# Finding a crystal with a given minimum direct gap among crystals of three elements

Among 11 crystals of three elements, we look for a minimum direct gap of 2.88 eV within 0.07 eV. Candidates are run one after another with PBE in GPAW. All crystal structures used here come from an earlier relaxation with r2SCAN+D3(BJ).

The candidates and their known mean atomic masses are as follows.

| candidate | structure | mean atomic mass (u) |
|---|---|---|
| MgSn5O6 | Pm | 59.5 |
| WMoS4 | Cm | 68.0 |
| W4Se5S3 | Cm | 102.2 |
| BSbN2 | R3 | 40.1 |
| CdH2O2 | P-3m1 | 29.3 |
| SnSeS | P3m1 | 76.6 |
| HfSeS | P3m1 | 96.5 |
| ZnH2O2 | P-3m1 | 19.9 |
| WMoSe4 | P-3m1 | 99.3 |
| W4SeS7 | Cm | 86.6 |
| ZnCd2Cl6 | P-3m1 | 55.9 |

Guiding the search is a trend seen earlier in crystals of three elements, whose members with a higher mean atomic mass mostly show a smaller minimum direct gap. Starting from WMoSe4, the calculated minimum direct gap is 1.22 eV. Too low. Moving to a lower mean atomic mass, we try BSbN2 (40.1 u) and get 2.48 eV. The linear estimate from the last two results is a mean atomic mass of about 21.3 u. ZnH2O2, with 19.9 u, is nearest among those left and gives 2.89 eV. That matches the target of 2.88 eV, and the search among crystals stops here.